## Finding the biaxial strain in the (0001) plane that gives Ti2NbN3 (P-3m1) a chosen density

We look for the biaxial strain in the (0001) plane that brings the density of Ti2NbN3 (P-3m1) to 6.39 g/cm³, allowing a tolerance of 0.01 g/cm³. The calculations use PBE in GPAW. Since calculations could be done at -1.5, -1, -0.5 and 0 % only, the question must be answered among these values.

At -0.5 %, the starting point, the result is 6.43 g/cm³.

0 % is the next choice: the value is too high, and stretching a crystal usually lowers its density. It yields 6.39 g/cm³. This lies within the tolerance, so 6.39 g/cm³ counts as reached after two runs in total.